### Which strain along [0001] under uniaxial stress sets the mean nearest-neighbour distance of Ga3AlAs4 (P3m1) to a given value

The aim is the strain along [0001] under uniaxial stress at which Ga3AlAs4 (P3m1) has a mean nearest-neighbour distance of 2.4624 Å (tolerance 0.0006 Å). Runs were done with PBEsol in GPAW 26.7.0. The setting can only take the values -1.5, -0.75, 0, +0.75 and +1.5 %.

First run, at 0 %: 2.4602 Å. Current result: too low. Stretching a crystal usually moves its atoms apart, so the correction points one way, and +1.5 % is the next run. It gives 2.4640 Å. Fitting a line through the last two results puts the target near +0.87 %. I ran the nearest setting, +0.75 %: 2.4621 Å. The target was 2.4624 Å, and this result is within the tolerance, which ends the search.